**Tuning the mean nearest-neighbour distance of In8Te2Se3S3 (P3m1) by adjusting the share of In replaced by Al**

Which share of In replaced by Al gives In8Te2Se3S3 (P3m1) a mean nearest-neighbour distance of 2.457 Å, within 0.010 Å? To find out, we ran PBE+D3(BJ) calculations in the unnamed code at several settings. The available settings for this search are 0, 12.5, 50, 75 and 100 %, so the answer has to be taken from these alone.

At 0 %, the starting point, the result is 2.665 Å.

Since the value from the first run is too high and that run already used the end of the range, every remaining candidate lies on one side. The next candidate, 50 %, gives 2.557 Å.

From a straight line through the latest two values, the target falls at roughly 96 %. Running the nearest setting, 100 %, gives 2.455 Å.

Since this matches the target of 2.457 Å within the tolerance, no further runs are needed.